# Finding the biaxial strain in the (010) plane that gives ZnAl6SiN8 (Pm) a target minimum direct gap

At what biaxial strain in the (010) plane does the minimum direct gap of ZnAl6SiN8 (Pm) come to 4.065 eV, within 0.020 eV? To find out, we ran r2SCAN calculations in the unnamed plane-wave code at several settings. Structure relaxation was done separately with PBE before the calculations shown here. Only the settings -1.5, -0.75, 0, +0.75 and +1.5 % are available for runs, so the search is limited to these.

The search begins at 0 %, where the value is 4.354 eV. That is above the target. To see which way the value moves, we also ran at −0.75 % and obtained 4.421 eV.

Since the last step took us further from the target, the next run is at +0.75 %, on the opposite side, and gives 4.211 eV. Drawing a straight line through the last two results puts the target near +1.79 %, so we run at +1.5 %, the closest setting available, and get 4.064 eV. The result is within the tolerance, which completes the search after four runs.

The table below lists every run described above, in the order they were carried out.

```
strain (%)	minimum direct gap (eV)
0	4.354
-0.75	4.421
0.75	4.211
1.5	4.064
```